Which pressure gives MnCo2 (CdI2 type) a maximum zone-centre phonon frequency without LO shift of 332 cm⁻¹? A deviation of up to 1 cm⁻¹ is accepted. The maximum zone-centre phonon frequency without LO shift is calculated with LDA in VASP. Runs are possible only at 0, 2.5, 5 and 7.5 GPa.

The first run, at 0 GPa, gives 324 cm⁻¹. The result is too low, and the first run sat at the edge of the range. So only one direction is left. Running 2.5 GPa gives 329 cm⁻¹. A linear estimate from the last two points gives about 4.0 GPa. We run the closest available setting, 5 GPa, and get 334 cm⁻¹. The search ends without a match. The target, 332 cm⁻¹, lies between the results for 2.5 GPa and 5 GPa, and both miss the tolerance. Closest: 5 GPa, giving 334 cm⁻¹. Linear interpolation puts the target near 4.0 GPa.